**Finding the biaxial strain in the (100) plane that gives W4Te3S5 (Cm) a chosen volume per atom**

This section looks for the biaxial strain in the (100) plane that gives W4Te3S5 (Cm) a volume per atom of 19.176 Å³, allowing a tolerance of 0.050 Å³. The calculations were carried out with MACE-MPA-0+D3(BJ) in MACE 0.3.16. Because the available runs cover just -3.6, -2.4, -1.2 and 0 %, the question can only be answered to the resolution of these settings.

The first run, at 0 %, gives 20.148 Å³.

It is known that stretching a crystal usually gives it more volume. As the result up to this point was too high, this pointed towards −1.2 %, which gave 19.829 Å³.

A linear estimate from the last two runs puts the target at roughly −3.7 %, so the next run was at −3.6 %, the closest setting available. It gives 19.177 Å³.

As this falls within the tolerance, no further runs were needed.